Using PBE in VASP, we calculate the formation energy of 14 crystals of space group C2/m one by one until a value of -0.9228 eV/atom, within 0.0800 eV/atom, is found. As a starting point, the table below gives the mean nearest-neighbour distance of each candidate, taken from earlier calculations.

```
candidate,mean nearest-neighbour distance (Å)
ZrNb5N6,2.1848
Mg3ZnCd2O6,2.1397
Sn5SeS4,2.9114
SiGePb2O8,1.9010
Mg8ZnCdO10,2.1032
CoPd,2.5376
Sc2AlCu3O6,1.9087
Na2CoPbO4,2.2303
AlAuS2,2.4582
Ca2HfTeO6,2.1464
WMoO6,1.9103
Zr3CN2,2.3035
FeRuBi2O6,2.0371
Na4PdPtAs4,2.7347
```

For crystals of space group C2/m, earlier results indicate that the formation energy is mostly higher when the mean nearest-neighbour distance is larger. The search makes use of this.

A first calculation for SiGePb2O8 yields -1.3403 eV/atom.

The result lies below the target. Moving to a larger mean nearest-neighbour distance, we calculate FeRuBi2O6 (mean nearest-neighbour distance 2.0371 Å) and find -0.9435 eV/atom.

This crystal matches the target of -0.9228 eV/atom within the tolerance and is the one that was looked for.